## Crystals of space group P3m1 that contain phosphorus screened by mean nearest-neighbour distance

The search covers 12 crystals of space group P3m1 that contain phosphorus. Goal: a mean nearest-neighbour distance of 2.4294 Å, within 0.0300 Å. Each candidate is run separately with PET-MAD-S 1.6+D3(BJ) in UPET 0.3.1. Known in advance, the mean atomic mass of each candidate is listed below:

| candidate | mean atomic mass (u) |
|---|---|
| AlBPN | 20.7 |
| ScAl2Ga3P6 | 41.2 |
| Ga8As7P | 69.6 |
| Al5GaP6 | 32.5 |
| Al2InP2N | 40.8 |
| In2PN | 68.7 |
| InBPN | 42.7 |
| Al2BP3 | 26.3 |
| GaBPN | 31.4 |
| AlIn2P3 | 58.3 |
| Cd2PCl | 72.8 |
| Ga2PN | 46.1 |

The choice rests on earlier results for crystals of space group P3m1 that contain phosphorus. There, the mean nearest-neighbour distance is mostly larger where the mean atomic mass is higher.

1. A first run on InBPN returns a mean nearest-neighbour distance of 1.8119 Å.
2. To bring the value up, the next candidate has a higher mean atomic mass: Cd2PCl (72.8 u). It returns 2.5280 Å.
3. A straight line through the last two results puts the target at a mean atomic mass of about 68.7 u. Closest among those left is In2PN (68.7 u), which gives 2.2811 Å.
4. Joining the last two results by a straight line points to a mean atomic mass of roughly 71.2 u. Ga8As7P lies nearest with 69.6 u and yields 2.4233 Å.

That matches 2.4294 Å within the tolerance, so this is the crystal.